To find which of 9 crystals of space group R3m reaches a band gap of 0.61 eV to within 0.04 eV, candidates were calculated in turn using PBE+D4 as implemented in VASP. The atomic positions and cell shapes had been optimized beforehand with PBE+D3(BJ).

The mean atomic mass of each candidate is already known and is listed in the following table.

```json
[
  {"candidate": "Al2TeSe", "mean atomic mass (u)": 65.1},
  {"candidate": "Al7GaTe4Se4", "mean atomic mass (u)": 67.8},
  {"candidate": "BiSbTe2S", "mean atomic mass (u)": 123.6},
  {"candidate": "InSbTe3", "mean atomic mass (u)": 123.9},
  {"candidate": "GaS", "mean atomic mass (u)": 50.9},
  {"candidate": "Hg2PBr", "mean atomic mass (u)": 128.0},
  {"candidate": "ZnSiCS", "mean atomic mass (u)": 34.4},
  {"candidate": "GaInS2", "mean atomic mass (u)": 62.2},
  {"candidate": "Ga2TeSe", "mean atomic mass (u)": 86.5}
]
```

For crystals of space group R3m, earlier calculations indicate that the band gap is mostly smaller where the mean atomic mass is higher. The search made use of this.

The initial candidate, GaS, has a calculated band gap of 1.52 eV. Since the value exceeds the target, the next candidate is BiSbTe2S, whose mean atomic mass is higher at 123.6 u. Its result is 0.39 eV. The result lies below the target, and the search moves to a lower mean atomic mass. For Ga2TeSe (86.5 u) the calculation yields 0.34 eV. Against the general tendency, Ga2TeSe lies further from the target, indicating that other factors besides the mean atomic mass play a part. Since the value falls short of the target, the next candidate is Al7GaTe4Se4, whose mean atomic mass is lower at 67.8 u. Its result is 0.59 eV. Al7GaTe4Se4 meets the target with 0.59 eV, after four runs.